The question is at which share of Ge replaced by Pb the lattice parameter a of GeSiC2 (P3m1) equals 3.38 Å, to within 0.01 Å. It is answered by PBEsol calculations carried out in VASP. Runs are available only at the following settings: 0, 33.3, 66.7 and 100 %.

The initial calculation at 0 % yields 3.15 Å.

Run 1 was made at an extreme setting, and its result was too low. The search therefore continues on one side only, with 66.7 %. Result: 3.30 Å.

Direction correct, step insufficient. Next run at 100 %: 3.38 Å.

The tolerance is met. No further runs are made.